# Finding the right biaxial strain in the (001) plane for a chosen density in GaAlP2 (P-4m2)

We look for the biaxial strain in the (001) plane that gives GaAlP2 (P-4m2) a density of 3.265 g/cm³, within 0.007 g/cm³. Each run is an r2SCAN calculation in VASP 6.6.1. Runs were possible at a fixed set of settings only. These were -2, -1, 0, +1 and +2 %.

The search begins at 0 %, with a result of 3.230 g/cm³.

The search tries -2 % next and gets 3.306 g/cm³. The reason for this choice is simple. The value was too low, and stretching a crystal usually lowers its density.

A linear estimate from the last two results points to about -0.9 %. We run the closest setting, -1 %, and get 3.268 g/cm³.

This is close enough to the target of 3.265 g/cm³. The search stops after three runs.

Here are all the runs from this search, in the order they were carried out.

```
strain (%)	density (g/cm³)
0	3.230
-2	3.306
-1	3.268
```